Li3CuO3 (P4_2/mnm): setting the volume per atom by way of the biaxial strain in the (001) plane

We want the biaxial strain in the (001) plane at which Li3CuO3 (P4_2/mnm) has a volume per atom of 10.3 Å³, give or take 0.1 Å³. To find it we run PBE calculations with VASP. Keep in mind, though, that runs are possible at -3, -1.5, 0, +1.5 and +3 % and nowhere in between.

Beginning at +1.5 %, the result is 10.1 Å³. The value so far is too low, and since stretching a crystal usually gives it more volume, the next setting to try is +3 %, which gives 10.3 Å³. That is within the tolerance of the target, so the search stops here.